Which of 10 crystals with the Heusler structure that contain lead has a density of states near the Fermi level of 0.591 states/eV per atom within 0.030 states/eV per atom? To answer this, candidates were calculated one after another using PBEsol as implemented in GPAW. The volume per atom of each candidate, as known from earlier calculations, is listed in the table below.

| candidate | volume per atom (Å³) |
|---|---|
| Li2MgPb | 19.12 |
| Li2CdPb | 19.11 |
| NaLi2Pb | 21.02 |
| VCo2Pb | 13.76 |
| NiCu2Pb | 14.25 |
| Ni2AuPb | 15.00 |
| LiRuPb2 | 18.74 |
| MnCo2Pb | 13.56 |
| Ni2RuPb | 13.92 |
| Li2InPb | 20.13 |

Among crystals with the Heusler structure that contain lead, a larger volume per atom has in earlier results mostly gone with a lower density of states near the Fermi level. The selection of candidates was guided accordingly. The first candidate is Li2CdPb, for which the density of states near the Fermi level comes out at 0.323 states/eV per atom. As the result falls short of the target, we turned to LiRuPb2, whose volume per atom is smaller (18.74 Å³). The calculated value is 0.508 states/eV per atom. Being below the target, this result points to a smaller volume per atom. Ni2AuPb, with 15.00 Å³, was therefore calculated next and gives 0.611 states/eV per atom. Its value matches the target of 0.591 states/eV per atom within the tolerance, so this is the crystal being looked for.